**A search over gallium vacancies for a given defect formation energy**

The question here is which of 12 gallium vacancies has a defect formation energy of 9.83 eV, within 0.30 eV. The defect formation energy is calculated with PBEsol in Quantum ESPRESSO 7.5, one candidate at a time. The table below lists the outward shift of the neighbours for each candidate, taken from earlier calculations.

| candidate | crystal structure | defect | mean outward shift of neighbours (Å) |
|---|---|---|---|
| GaInP2 | R3m | Ga vacancy, cell of 27 atoms | −0.7 |
| AlGaO3 | Cm | Ga vacancy (6-fold site), cell of 29 atoms | 0.2 |
| AlGa2InO6 | R3 | Ga vacancy (site 2 of 2), cell of 39 atoms | 0.2 |
| GaIn3P4 | P-43m | Ga vacancy, cell of 31 atoms | −0.2 |
| InGaZnO4 | R3m | Ga vacancy, cell of 27 atoms | 0.2 |
| Ga2O3 | R-3c | Ga vacancy, cell of 39 atoms | 0.2 |
| GaIn2As3 | I-4m2 | Ga vacancy, cell of 29 atoms | −0.3 |
| Ga3InP4 | R3m | Ga vacancy (site 3 of 3), cell of 31 atoms | −0.1 |
| ScGa2InO6 | P-3m1 | Ga vacancy, cell of 29 atoms | 0.1 |
| LiGaPd2 | Heusler | Ga vacancy, cell of 31 atoms | 0.0 |
| TiGa | P4/mmm | Ga vacancy, cell of 31 atoms | 0.0 |
| GaAs | wurtzite | Ga vacancy, cell of 35 atoms | −0.2 |

Earlier results for gallium vacancies show that those with a larger outward shift of the neighbours mostly have a higher defect formation energy, so I used that to guide the choice. The first candidate was the Ga vacancy in LiGaPd2, with a defect formation energy of 2.43 eV. The result lies below the target. The next candidate was the Ga vacancy in AlGaO3, with a larger outward shift of the neighbours of 0.2 Å, and it gave 9.63 eV. That matches the target of 9.83 eV within the tolerance, so this is the crystal I was looking for. It took two runs to find it.